Using UPET with PET-OMAD-S, surface energy is calculated candidate by candidate to find which of 8 films with (110) faces that contain vanadium reaches 2.51 J/m² within 0.05 J/m². From earlier calculations, the mean nearest-neighbour distance of every candidate is already known and is given in the following table.

```
candidate     crystal structure    film  mean nearest-neighbour distance (Å)
Li2VO2F(110)               C2/m   7.9 Å                                1.905
VWSi4(110)                 C2/m   8.8 Å                                2.503
VMn(110)              CsCl type   9.9 Å                                2.407
V2CN(110)                P4/mmm   8.3 Å                                1.975
V(110)                      bcc   6.3 Å                                2.484
VRh8(110)                I4/mmm  11.3 Å                                2.576
TaV4(110)                  C2/m   8.1 Å                                2.386
V3GeN(110)                 Cmcm   5.7 Å                                2.011
```

The choice of candidates relies on a trend from earlier results for films with (110) faces that contain vanadium: a larger mean nearest-neighbour distance mostly goes with a higher surface energy. The calculation for Li2VO2F(110) comes first and returns 1.17 J/m². Since the value is too low, VMn(110) is tried next, having a larger mean nearest-neighbour distance of 2.407 Å. It yields 3.13 J/m². Next is V2CN(110), whose mean nearest-neighbour distance of 1.975 Å is smaller. Its result is 0.99 J/m². A larger mean nearest-neighbour distance is needed, and TaV4(110) (2.386 Å) is calculated next, returning 2.52 J/m². The result matches the target of 2.51 J/m², so this crystal is the one sought.